My aim was to find the biaxial strain in the (0001) plane for which the mean nearest-neighbour distance of TaSnS2 (P6_3/mmc) comes to 2.5428 Å with an accuracy of 0.0007 Å. I did this with PBEsol in SIESTA. Runs were possible only at -1, 0, +1 and +2 %, so I had to choose from these values.

I began with a run at +1 %, which gave 2.5525 Å.

Because stretching a crystal usually moves its atoms apart, and my value was too high, I tried 0 % next and obtained 2.5478 Å.

I drew a straight line through my last two results, which crosses the target near −1.1 %. The nearest setting available was −1 %, giving 2.5426 Å.

That is close enough to the target of 2.5428 Å, and the search ended after three runs.